## Target ionisation energy among films with (10-11) faces

The question here is which of the 12 films with (10-11) faces comes to an ionisation energy of 4.157 eV, to within 0.200 eV. Calculations are done one candidate at a time, with HSE06 in the unnamed code. The table below lists the mean nearest-neighbour distance of each candidate, taken from earlier calculations.

| candidate | crystal structure | film | mean nearest-neighbour distance (Å) |
|---|---|---|---|
| CaSnO3(10-11) | R-3 | 9.1 Å | 2.0533 |
| ZrGe2O6(10-11) | P-31m | 12.4 Å | 1.8627 |
| SrMg2As2(10-11) | P-3m1 | 13.5 Å | 2.7488 |
| MgGeO3(10-11) | R-3 | 8.2 Å | 1.8435 |
| Sc6TeO12(10-11) | R-3 | 11.8 Å | 1.9516 |
| MgZn2N2(10-11) | P-3m1 | 7.7 Å | 2.0695 |
| Hf2CN4(10-11) | P-3m1 | 8.5 Å | 1.7049 |
| ZnGeO3(10-11) | R-3 | 16.5 Å | 1.8529 |
| GeO2(10-11) | P3_121 | 13.8 Å | 1.7081 |
| TiZnO3(10-11) | R-3 | 8.4 Å | 1.8490 |
| SrTa2O6(10-11) | P-31m | 10.4 Å | 1.9667 |
| CoAs2O6(10-11) | P-31m | 9.1 Å | 1.8107 |

For films with (10-11) faces, earlier results link a larger mean nearest-neighbour distance to a lower ionisation energy in most cases, so candidates were chosen with this in mind.

The search begins with GeO2(10-11), whose ionisation energy comes out at 8.683 eV. Too high. Moving to a larger mean nearest-neighbour distance, the search takes SrMg2As2(10-11), at 2.7488 Å, which returns 4.162 eV. This crystal is therefore the one sought, and the search ends here.